Which of these 8 crystals that contain platinum has a volume per atom of 22.411 Å³, to within 0.200 Å³? We find out by calculating candidates one after another with PBE+D3(BJ) in VASP 6.6.1.

The mean atomic mass of each candidate is already known and is listed below.

| candidate | structure | mean atomic mass (u) |
|---|---|---|
| PtS2 | CdI2 type | 86.4 |
| Pt3Te2Se4 | P-3m1 | 128.5 |
| VPtSe4 | C2/m | 93.7 |
| Pt2Sn2SeS7 | Cm | 77.6 |
| VPtS4 | P2/m | 62.4 |
| ZrPt4Se10 | P-3m1 | 110.8 |
| PtSe2 | CdI2 type | 117.7 |
| PtTe | R-3m | 161.3 |

Earlier results for crystals that contain platinum show that a higher mean atomic mass mostly goes with a larger volume per atom. We use that to guide the choice.

We start with Pt3Te2Se4. Its volume per atom is 21.225 Å³.

Below target, so on to PtTe, where the mean atomic mass is higher (161.3 u). It gives 22.317 Å³.

The search is done, since this crystal is the match. Total: two runs.